Among 14 crystals of space group Pm-3m that contain nickel, the task is to find one with a net spin moment per atom of 0.755 μB, within 0.070 μB. The net spin moment per atom is calculated with PBE in VASP 6.6.1, one candidate at a time.

Previous calculations provide the volume per atom for all candidates, summarised here.

```
candidate    volume per atom (Å³)
FeNi3O4                      9.61
Fe3NiN                      10.76
Fe3Ni8Si5                   11.19
V8CoNi3                     14.46
LiNi3C                      10.61
Fe14CoNi                    11.50
Ni4N                        10.38
Mn8Fe7Ni                    11.26
MnIn4Ni8Re3                 14.13
LaIn3Ni                     23.18
MgMn3Ni8Sn4                 14.09
CoNi3W8                     15.93
LuCd3Ni                     20.20
Cr3Ga4Ni9                   12.03
```

For crystals of space group Pm-3m that contain nickel, earlier results indicate that the net spin moment per atom is mostly smaller where the volume per atom is larger. The choice of candidates follows this trend. The search begins with MnIn4Ni8Re3. Its net spin moment per atom is 0.442 μB. Since the value is too low, the next choice is Cr3Ga4Ni9, with a smaller volume per atom of 12.03 Å³. The result is 0.706 μB. That value is close enough to 0.755 μB, so this crystal is the one sought, found after two runs.